The goal is a volume per atom of 12.5 Å³ for HfSn3F10 (Pmmm), with a tolerance of 0.1 Å³, and the setting we vary is the pressure. Each run is a PET-OMAD-S calculation in UPET 0.3.1. Runs exist for 0, 3, 6, 9 and 12 GPa. Those are the only settings we can pick from.

We start at 0 GPa and get 13.3 Å³.

The value so far is too high. We know that pressure lowers the volume per atom, so the next setting should lie on the side that corrects this. That points to 3 GPa, which gives 12.9 Å³.

Using a straight line through the two latest runs, we'd expect the target at about 6.0 GPa. We run the nearest setting, 6 GPa, and get 12.5 Å³.

So the result falls within the tolerance, and the search is finished after three runs.

Putting it all together, this table shows each run in the sequence we did them.

```
pressure (GPa)  volume per atom (Å³)
0                               13.3
3                               12.9
6                               12.5
```